Selecting from crystals of space group P4/mmm by net spin moment per atom

The question here is which of the 13 crystals of space group P4/mmm comes to a net spin moment per atom of 1.8 μB, to within 0.1 μB. Calculations are done one candidate at a time, with r2SCAN in the unnamed plane-wave code. All structures were relaxed with PBE in an earlier step, and were not relaxed again for these calculations.

The candidates and their densities of states near the Fermi level, as obtained in earlier calculations, are as follows:

| candidate | DOS within 0.2 eV of the Fermi level (states/eV per atom) |
|---|---|
| Ba2VBiO6 | 0.167 |
| Mn2ZnPd | 0.442 |
| CoAu | 0.511 |
| FeNi | 0.622 |
| Fe3Co2Ni | 0.807 |
| Fe2NiRu | 0.925 |
| Al2CoPt | 0.266 |
| Al2CoRh | 0.269 |
| YTiAl2O6 | 0.131 |
| Ti2NbPbO6 | 0.315 |
| CsLiCuF4 | 0.100 |
| HfRuPb2O6 | 0.233 |
| Mn3Co2Ni | 0.586 |

For crystals of space group P4/mmm, earlier results link a higher density of states near the Fermi level to a larger net spin moment per atom in most cases, so candidates were chosen with this in mind.

The first candidate is HfRuPb2O6, with a net spin moment per atom of 0.2 μB.

With the result too low, the next choice is FeNi, which has a higher density of states near the Fermi level (0.622 states/eV per atom). The calculation gives 1.8 μB.

The result lies within the tolerance, which makes this the crystal being looked for.